# Biaxial strain in the (100) plane as a means of setting the density of LaVO4 (I4_1/amd)

We determine the biaxial strain in the (100) plane at which the density of LaVO4 (I4_1/amd) reaches 4.696 g/cm³ to within 0.010 g/cm³, using LDA calculations performed with CP2K. Runs could be performed exclusively at 0, +1, +2 and +3 %, and no intermediate settings were considered.

An initial calculation at +3 % yields 4.597 g/cm³. The value obtained so far is too low. Since stretching a crystal usually lowers its density, the next run used +2 %, which gave 4.662 g/cm³.

The last step went in the right direction but not far enough, so the next run is made further on, at 0 %. It gives 4.796 g/cm³. With the target enclosed by the results at 0 % and +2 %, we proceed to +1 %, which lies between them, and obtain 4.728 g/cm³. The search concludes without a suitable setting. Between the neighbouring settings +1 % and +2 % the result passes through the target of 4.696 g/cm³, yet neither value is within the tolerance. Of the two, +1 % comes closest, with 4.728 g/cm³, and a linear estimate places the target at roughly +1.5 %.